So, for FeNi (P4/mmm), we're looking for the biaxial strain in the (001) plane where the net spin moment per atom comes out at 1.547 μB, within 0.008 μB. Each run is a PBEsol calculation in GPAW 26.7.0. The runs available to us cover -2, -1, 0, +1 and +2 %, and nothing in between.

At 0 %, the first calculation comes out at 1.597 μB. Since the value is above the target and one run doesn't show the direction, we add a second run at -1 %, which gives 1.565 μB. A linear estimate from the last two runs points to about -1.6 %. Taking the nearest available setting, -2 %, we get 1.524 μB. Neither -2 % nor -1 % gets within the tolerance, even though 1.547 μB lies between their results and they are neighbouring settings. So no setting fits. -1 % is the nearer one at 1.565 μB, and a straight-line estimate gives about -1.4 %.

Now lining up the runs in the order they were made gives the following table.

```
strain (%)	net moment per atom (μB)
0	1.597
-1	1.565
-2	1.524
```